Here is how I searched 11 crystals of three elements for a maximum zone-centre phonon frequency without LO shift of 217 cm⁻¹, within 10 cm⁻¹. The runs used PET-OMat-S in UPET 0.3.1, one candidate at a time.

The table lists the volume per atom of every candidate. These values come from earlier calculations.

| candidate | volume per atom (Å³) |
|---|---|
| Fe2Ni3Au3 (Pmmm) | 13.900 |
| SrAuH3 (cubic perovskite) | 12.471 |
| Cu2AgSn (Amm2) | 16.269 |
| GeSnPb6 (P-42m) | 39.932 |
| W4Si7Ge (Pm) | 13.882 |
| NbMoSi4 (Cmmm) | 14.182 |
| Zr5HfN6 (P2/m) | 12.057 |
| Nb2GeSn (P3m1) | 21.011 |
| FeCo2Ni (I-4m2) | 11.042 |
| Li2FeCl4 (Cmmm) | 19.529 |
| VZn2Au (P4/mmm) | 15.100 |

Earlier results for crystals of three elements show that those with a larger volume per atom mostly have a lower maximum zone-centre phonon frequency without LO shift. I used that to pick the next candidate.

W4Si7Ge came first, with a result of 419 cm⁻¹. Too high. Next was Nb2GeSn, with a larger volume per atom of 21.011 Å³. The result was 219 cm⁻¹. That matches 217 cm⁻¹ within the tolerance. This is the one. It took two runs.